### Finding the share of Cd replaced by Zn that gives LiCdAs (half-Heusler) a chosen mean nearest-neighbour distance

The question is at which share of Cd replaced by Zn the mean nearest-neighbour distance of LiCdAs (half-Heusler) reaches 2.5458 Å. A tolerance of 0.0050 Å is allowed. Calculations with PET-OMAD-S in UPET answer it. The available settings are 0, 25, 50, 75 and 100 %. No others can be used.

The first run is at 25 %. It gives 2.6295 Å. Too high. A single run cannot show the direction. The next run is at 75 %. It yields 2.5584 Å.

The value moved toward the target but fell short of it. We go further, to 100 %. The result is 2.5455 Å. The target of 2.5458 Å is met within the tolerance. The search stops here. Between the runs, the value would be exactly 2.5458 Å near 99.4 %.